Which of these 11 crystals that contain gallium reaches a volume per atom of 21.2 Å³? A miss of up to 0.6 Å³ is allowed. We compute the volume per atom of one candidate after another, using PBE in the unnamed code.

The table below gives the known mean atomic mass of each candidate.

| candidate | mean atomic mass (u) |
|---|---|
| Ga4BAs3 (R3m) | 64 |
| Ta2Ga3 (P4/mmm) | 114 |
| ScGa3P2 (P6/mmm) | 53 |
| Ga3Bi2N3 (P4/mmm) | 84 |
| NaGaF2 (P-3m1) | 33 |
| GaSb5 (P6/mmm) | 113 |
| GaO2 (R3m) | 34 |
| Ga3SbN2 (P6/mmm) | 60 |
| GaBTe3 (P4mm) | 93 |
| GaSe4 (Pm-3m) | 77 |
| Ga3S2 (I4/mmm) | 55 |

In crystals that contain gallium, mean atomic mass and volume per atom mostly move together. Those with a higher mean atomic mass tend to have a larger volume per atom. We choose with this in mind.

1. Our first choice is GaO2. The calculation gives 13.5 Å³.
2. A higher mean atomic mass should bring the value up. So we try Ga4BAs3, at 64 u. The result is 21.0 Å³.

This is the crystal we were looking for.